## Crystals that contain palladium screened for a target entropy at 298 K

There are 12 crystals that contain palladium to choose from. The aim is an entropy at 298 K of 48.83 J/(K·mol of atoms), within 0.80 J/(K·mol of atoms). Candidates are calculated one after the other with PBEsol in VASP.

The mean nearest-neighbour distance of each candidate is known from earlier calculations. The values are listed below.

```
candidate     structure  mean nearest-neighbour distance (Å)
CaPd2P2            Fmmm                               2.4689
SrPd2As2         I4/mmm                               2.6905
YInPd2          Heusler                               2.8976
VPd2               Immm                               2.6622
ZrPd2Si2         I4/mmm                               2.4700
Al2Pd      antifluorite                               2.5499
Au3Pd        Cu3Au type                               2.8483
BaPd               Cmcm                               3.0195
CaPd2Ge2         I4/mmm                               2.6423
LuPd3        Cu3Au type                               2.8327
VPd              P4/mmm                               2.6510
CaPd2As2         I4/mmm                               2.6393
```

Earlier results suggest a rule that holds for crystals that contain palladium. Where the mean nearest-neighbour distance is larger, the entropy at 298 K is mostly higher as well. We follow this rule in choosing candidates. The first candidate is Au3Pd. Its entropy at 298 K comes out as 43.50 J/(K·mol of atoms). Too low. We move to a larger mean nearest-neighbour distance and select BaPd, with 3.0195 Å. There the value is 51.55 J/(K·mol of atoms). On a linear estimate, the target corresponds to a mean nearest-neighbour distance of about 2.9617 Å. The nearest remaining candidate is YInPd2, with a mean nearest-neighbour distance of 2.8976 Å. It yields 43.74 J/(K·mol of atoms). This search closes without a result after three runs. Its guiding rule and the values found so far point to a mean nearest-neighbour distance above 2.8976 Å and below 3.0195 Å. No candidate left untried lies in that window. The best approach was 51.55 J/(K·mol of atoms), for BaPd.